### Target mean nearest-neighbour distance of HfTi2 (C2/m) reached through the thickness of a film with (100) faces

The aim is a mean nearest-neighbour distance of 2.822 Å for HfTi2 (C2/m), within 0.007 Å. The thickness of a film with (100) faces required is searched for with MACE-MPA-0 in MACE. Calculations are available for 5.3, 10.6, 15.9 and 21.2 Å only.

At 15.9 Å, the first run yields 2.857 Å. With the value too high and only one run available, the direction is unknown. A second run is therefore made at 5.3 Å, giving 2.737 Å.

As the target falls between the values obtained at 5.3 Å and 15.9 Å, 10.6 Å is chosen next, lying between them. The result is 2.823 Å. With this, the tolerance is satisfied. In total, three runs were made.